### Matching a desired effective hole mass within a set of crystals that contain aluminium

This search goes through 10 crystals that contain aluminium to find one with an effective hole mass of 1.020 mₑ within 0.030 mₑ. The calculations use PBEsol in the unnamed code, one crystal at a time.

The table below gives the band gap of the candidates, as obtained in earlier calculations.

| candidate | band gap (eV) |
|---|---|
| TiAl2O5 (Cmcm) | 3.0 |
| AlSb (zinc blende) | 1.1 |
| AlGaS3 (R3c) | 1.6 |
| AlB3As2P2 (Fmm2) | 0.5 |
| Al6AsP5 (P3m1) | 1.2 |
| AlB3P4 (P-43m) | 0.8 |
| Al2In2SbAsP2 (Pmm2) | 0.7 |
| Al3Ga5As4P4 (Cm) | 1.2 |
| Al5Ga2InAs2P6 (P1) | 1.4 |
| LaAl2BiO6 (P4/nbm) | 2.9 |

The choice of candidates is guided by earlier results for crystals that contain aluminium, in which a larger band gap mostly came with a larger effective hole mass.

A first calculation, for Al5Ga2InAs2P6, yields 0.308 mₑ. This is too low, so a crystal with a larger band gap is next: TiAl2O5, whose band gap is 3.0 eV. It gives 1.028 mₑ. The search is complete after two runs, with this crystal as the result.